**Finding the pressure at which LaRh3 (R-3m) has the required volume per atom**

This section looks for the pressure at which the volume per atom of LaRh3 (R-3m) is 17.330 Å³, within 0.050 Å³. All runs use PBEsol in VASP. Calculations can be carried out only at the following settings: 0, 3, 6, 9 and 12 GPa.

Starting at 0 GPa, the result is 17.605 Å³. It is known that pressure lowers the volume per atom. With the current value too high, the search moves to 3 GPa, and the run returns 17.303 Å³. That result lies within the tolerance, so the search stops here after two runs. For exactly 17.330 Å³, interpolation between runs gives about 2.73 GPa.